This search targets a maximum gap near the Fermi level of 3.791 eV (within 0.030 eV) for AlGaO3 (R-3) by varying the share of Al replaced by Zn. All runs use PBE in VASP. I could only run calculations at 0, 7.14, 12.5 and 25 %, so the answer is restricted to these settings.

I start at 12.5 % and obtain 3.323 eV. Since the result is too low and one run does not indicate the direction, I add a run at 7.14 %, which gives 3.379 eV. Moving on in the same direction to 0 %, since the last step fell short, I find 3.771 eV. This matches the target of 3.791 eV within the tolerance, so I stopped the search after three runs.